Among 12 crystals that contain scandium, one with a Young's modulus of 174 GPa is sought. The tolerance is 7 GPa. Candidates are calculated one after another with SevenNet-l3i5 in SevenNet.

The following table gives the volume per atom of each candidate. The values come from earlier calculations.

| candidate | structure | volume per atom (Å³) |
|---|---|---|
| ScInO3 | C2/m | 13.060 |
| ScAlCu2O4 | C2/m | 11.644 |
| ScGa2InS6 | P-3m1 | 21.370 |
| ScZnAlO4 | Imma | 10.989 |
| YSc2In2N5 | P1 | 12.848 |
| Sc5Al2Sb7 | C2/m | 25.317 |
| NaScPd6O8 | Pm-3 | 12.132 |
| ScInN2 | Pmm2 | 12.347 |
| Sc2GaN3 | P-3m1 | 10.944 |
| Sc2HfSiO7 | Cm | 13.336 |
| YSc3AlInAs6 | Pmm2 | 21.803 |
| MgSc2O4 | R3m | 12.497 |

Among crystals that contain scandium, a larger volume per atom mostly goes with a lower Young's modulus. The search uses this to pick candidates.

1. The search starts with YSc3AlInAs6. The result is 78 GPa.
2. The value is below the target. The next candidate should have a smaller volume per atom. Sc2HfSiO7 has 13.336 Å³, and it gives 118 GPa.
3. This is below the target. The next crystal is Sc2GaN3, whose volume per atom of 10.944 Å³ is smaller. It gives 208 GPa.
4. The last two results define a straight line. It reaches the target at a volume per atom of about 11.848 Å³. ScAlCu2O4 is nearest among those left, at 11.644 Å³, and it gives 144 GPa.
5. Too low a value calls for a smaller volume per atom. The next candidate is ScZnAlO4, at 10.989 Å³. The result is 203 GPa.

The volume per atom of the wanted crystal is expected between 10.989 Å³ and 11.644 Å³. This follows from the results so far and the rule used in the search. No untried candidate falls between these values. The search closes after five runs. The nearest result is that of ScZnAlO4, at 203 GPa.